Among 16 films with (001) faces, find one with an electron affinity of 3.991 eV (tolerance 0.100 eV). Calculations: HSE06 in VASP 6.6.1, one candidate per run. Relaxation was done separately, with PBEsol.

Each candidate's band gap, from earlier calculations:

| candidate | crystal structure | film | band gap (eV) |
|---|---|---|---|
| YNbO4(001) | P2/c | 13.1 Å | 4.922 |
| RbHfAgTe3(001) | P2_1/m | 10.0 Å | 1.483 |
| ZrTiO4(001) | P2/c | 12.7 Å | 3.811 |
| CrF2(001) | P2_1/c | 11.8 Å | 1.383 |
| SiO2(001) | P4_32_12 | 5.3 Å | 4.984 |
| CsI(001) | rock salt | 11.4 Å | 4.905 |
| ZrGeO4(001) | I4_1/a | 7.9 Å | 5.627 |
| TaCuS3(001) | Pnma | 5.8 Å | 1.296 |
| MnWO4(001) | P2/c | 10.0 Å | 2.655 |
| La2O3(001) | P-3m1 | 12.1 Å | 5.336 |
| GeSnO4(001) | P2_1/c | 9.8 Å | 2.197 |
| CdAs(001) | Pbca | 8.0 Å | 1.461 |
| AlN(001) | rock salt | 12.2 Å | 4.324 |
| NbInO4(001) | P2/c | 7.7 Å | 4.187 |
| Si3Ge2(001) | C2/m | 10.6 Å, H-capped | 1.927 |
| Zn3W3Se4O8(001) | – | 7 Å, Se at the surface | 0.705 |

Earlier results for films with (001) faces show that a larger band gap mostly goes with a smaller electron affinity, which guides the choice here. The first candidate is CsI(001), with an electron affinity of 1.248 eV. As the value fell short of the target, RbHfAgTe3(001), whose band gap is smaller at 1.483 eV, was calculated next and gave 3.984 eV. That is the one, so no further candidates need to be checked.